## Finding the biaxial strain in the (001) plane that gives WMoO6 (P4mm) a prescribed volume per atom

For WMoO6 (P4mm), the volume per atom depends on the biaxial strain in the (001) plane. The aim is to find the setting that gives 13.98 Å³ within a tolerance of 0.03 Å³, and LDA calculations in SIESTA are used for this. Only a limited set of settings is available for the calculations, namely -2, -1, 0, +1 and +2 %.

At 0 %, the calculation yields 13.60 Å³.

It is known that stretching a crystal usually gives it more volume. With the current value too low, the setting is therefore moved to +1 %, and 13.78 Å³ is obtained.

A straight line through the last two runs reaches the target at about +2.1 %. The nearest available setting is +2 %, which gives 13.96 Å³.

This is within the tolerance, and the search is ended.